Finding a crystal with a target band gap among crystals of two elements

This search runs through 13 crystals of two elements, one PBE+D3 calculation in Quantum ESPRESSO at a time, until a band gap of 5.746 eV, within 0.200 eV, turns up. We take the structures as relaxed with PBEsol and do not relax them again. The search can draw on the mean atomic mass, known for all candidates and listed below.

\begin{tabular}{lrr}
\hline
candidate & structure & mean atomic mass (u) \\
\hline
SrO2 & Cmcm & 39.87 \\
SnSe2 & I-42d & 92.22 \\
SiO2 & P6\_222 & 20.03 \\
CaGe2 & I4/mmm & 61.78 \\
SnP & I4mm & 74.84 \\
Al2O3 & R-3 & 20.39 \\
SnP & P-3m1 & 74.84 \\
CO2 & P4\_12\_12 & 14.67 \\
AgCl & rock salt & 71.66 \\
SrO & rock salt & 51.81 \\
Ga2O3 & R-3c & 37.49 \\
InAs & zinc blende & 94.87 \\
BAs & wurtzite & 42.87 \\
\hline
\end{tabular}

Among crystals of two elements, a higher mean atomic mass mostly goes with a smaller band gap, according to earlier results. The search uses this to pick its next candidate.

The search starts with CO2. Its band gap is 6.648 eV. That is too high, so we pick a crystal with a higher mean atomic mass: Al2O3, with 20.39 u. It gives 5.797 eV. With that, the search finds its crystal and ends.